**Solution sheet: density of states near the Fermi level of crystals that contain tantalum**

Among 9 crystals that contain tantalum, which one has a density of states near the Fermi level of 0.511 states/eV per atom, within 0.040 states/eV per atom? Calculations with LDA in GPAW check one candidate at a time. Each candidate has a known volume per atom from earlier calculations. See the table.

| candidate | volume per atom (Å³) |
|---|---|
| ZrTaC2 (P-6m2) | 11.9 |
| TiTa (R-3m) | 16.9 |
| Ta3Au (Pm-3n) | 17.0 |
| TaSiC2 (P6_3mc) | 11.9 |
| TaAu (P4/mmm) | 16.7 |
| TaSi (I-4m2) | 16.1 |
| TaIr3 (Cu3Au type) | 14.3 |
| TaSiC2 (P3m1) | 11.9 |
| TaVC2 (R-3m) | 9.7 |

The rule for crystals that contain tantalum is simple. A larger volume per atom mostly comes with a higher density of states near the Fermi level. So volume per atom guides the search.

The calculation for TaSiC2 (P6_3mc) comes first. It gives a density of states near the Fermi level of 0.341 states/eV per atom. Below the target. The next candidate, TaIr3, has a larger volume per atom of 14.3 Å³. It gives 0.360 states/eV per atom. This is too low, so we need a larger volume per atom. TaSi has 16.1 Å³. Its result is 0.506 states/eV per atom. The result meets 0.511 states/eV per atom. This is the crystal we sought, found after three runs.